**Searching among crystals of space group I-4 for a target effective electron mass**

Which of 13 crystals of space group I-4 has an effective electron mass of 0.856 mₑ, within 0.060 mₑ, is settled here by calculating the candidates one after another with r2SCAN in VASP 6.6.1.

Earlier calculations give the minimum direct gap of each candidate, as listed below.

\begin{tabular}{lr}
\hline
candidate & minimum direct gap (eV) \\
\hline
CaGa2Se4 & 2.79 \\
AlPO4 & 6.49 \\
Na2HgI4 & 2.65 \\
ZrAlAgTe4 & 1.52 \\
InAsS4 & 2.68 \\
HfZnCu2S4 & 1.85 \\
AgGeBO4 & 2.62 \\
ZrGe5Pb4 & 0.36 \\
SiGeSn2O8 & 2.41 \\
YHf2TaO8 & 4.47 \\
ZnCuAgSiS4 & 1.56 \\
BaCaZrHfO6 & 4.43 \\
ScHf2TaO8 & 4.48 \\
\hline
\end{tabular}

As earlier results for crystals of space group I-4 show, those with a larger minimum direct gap tend to have a larger effective electron mass, which serves as a guide in choosing candidates.

With Na2HgI4 as the first candidate, the result is 0.552 mₑ.

The result is too low, so the next candidate should have a larger minimum direct gap: CaGa2Se4, at 2.79 eV, which gives 0.275 mₑ.

Contrary to expectation, the value for CaGa2Se4 moves away from the target. Clearly minimum direct gap is not the only factor, and the search continues. Next comes ScHf2TaO8, chosen for its larger minimum direct gap of 4.48 eV because the last result was too low, and it yields 1.769 mₑ.

Since the value is too high, a crystal with a smaller minimum direct gap is chosen next. This is BaCaZrHfO6, with 4.43 eV, and it gives 0.914 mₑ.

The tolerance is satisfied, which identifies this crystal as the one the search was looking for.